Selecting among crystals that contain chlorine by maximum zone-centre phonon frequency without LO shift

Out of 14 crystals that contain chlorine, one with a maximum zone-centre phonon frequency without LO shift of 303.51 cm⁻¹ is wanted, within 10.00 cm⁻¹. The maximum zone-centre phonon frequency without LO shift of each candidate is calculated separately, with PET-OMAD-S+D3(BJ) in UPET.

From earlier calculations, the volume per atom is already known for each candidate. The values are as follows.

<table>
<tr><th>candidate</th><th>structure</th><th>volume per atom (Å³)</th></tr>
<tr><td>Zn2NCl</td><td>P3m1</td><td>15.70</td></tr>
<tr><td>Cs2Sn2Br3Cl3</td><td>P4mm</td><td>34.42</td></tr>
<tr><td>MgCdCl4</td><td>C2/m</td><td>22.19</td></tr>
<tr><td>Zn2NCl</td><td>R3m</td><td>15.68</td></tr>
<tr><td>Cd2BrCl3</td><td>P-6m2</td><td>29.13</td></tr>
<tr><td>CsRbSn2Cl6</td><td>P4/mmm</td><td>32.11</td></tr>
<tr><td>Li5AgCl6</td><td>C2/m</td><td>16.23</td></tr>
<tr><td>BaCdCl2F2</td><td>R-3m</td><td>22.88</td></tr>
<tr><td>CaMg2Cl6</td><td>C2/m</td><td>22.56</td></tr>
<tr><td>NaLiCl2</td><td>P4/mmm</td><td>18.44</td></tr>
<tr><td>Zn3Bi2S2Cl8</td><td>C2/m</td><td>22.40</td></tr>
<tr><td>Zn2PCl</td><td>P3m1</td><td>20.82</td></tr>
<tr><td>Mg2CdCl6</td><td>C2/m</td><td>21.80</td></tr>
<tr><td>KAuCl4</td><td>I4/mcm</td><td>26.51</td></tr>
</table>

In earlier results for crystals that contain chlorine, the volume per atom and the maximum zone-centre phonon frequency without LO shift mostly move in opposite directions, so that a larger volume per atom tends to mean a lower maximum zone-centre phonon frequency without LO shift. The candidates are picked with this in mind.

The search begins with KAuCl4. Its maximum zone-centre phonon frequency without LO shift is 348.14 cm⁻¹.

This is too high, so the next candidate has a larger volume per atom: Cd2BrCl3, whose volume per atom is 29.13 Å³. It gives 311.08 cm⁻¹.

This crystal meets the requirement, and the search ends here.